Volume per atom of WMo3Te8 (Pm) as a function of pressure

At which pressure does the volume per atom of WMo3Te8 (Pm) reach 22.93 Å³, within 0.10 Å³? PBE+D3(BJ) calculations in VASP 6.6.1 are used to find out. Runs are available only at 0, 2, 4 and 8 GPa.

Run 1 at 8 GPa: 21.91 Å³. Because pressure lowers the volume per atom, a value that is too low calls for a move toward 2 GPa. That run gives 23.51 Å³. From the last two runs, a straight line places the target at roughly 4.2 GPa, so the nearest available setting, 4 GPa, is run next and gives 22.88 Å³. The search is complete after three runs, since this value is within the tolerance.